This section describes a search for the pressure at which the calculated lattice parameter b of BN (Fmm2) equals 6.5659 Å within 0.0300 Å. All runs used LDA as implemented in CP2K. Runs are available at 0, 1, 2, 3 and 4 GPa and at no other settings.

We began at 4 GPa, which yields 6.0592 Å. Given that pressure usually shortens the lattice parameters, and that the value found so far is too low, the search continues at 2 GPa. The result there is 6.2591 Å.

A straight line through the last two runs reaches the target at about -1.1 GPa. The nearest available setting is 0 GPa, which gives 6.5834 Å. As this falls within the tolerance, the search stops, having taken three runs in total.